At which strain along [1-100] under uniaxial stress does the mean nearest-neighbour distance of MgSiO3 (R3c) come to 1.816 Å, within 0.001 Å? Calculations with MACE-MPA-0 in MACE 0.3.16 are used to answer this. Only the following settings can be computed: -2.4, -1.6, -0.8 and 0 %.

The first run, at 0 %, gives 1.820 Å.

The next run uses −1.6 % and gives 1.812 Å. It was chosen because the value so far is too high and stretching a crystal usually moves its atoms apart.

A linear estimate based on the last two runs gives roughly −0.80 %. The next run uses −0.8 %, nearest to that, and yields 1.816 Å.

This run is within the tolerance. No further settings are tried.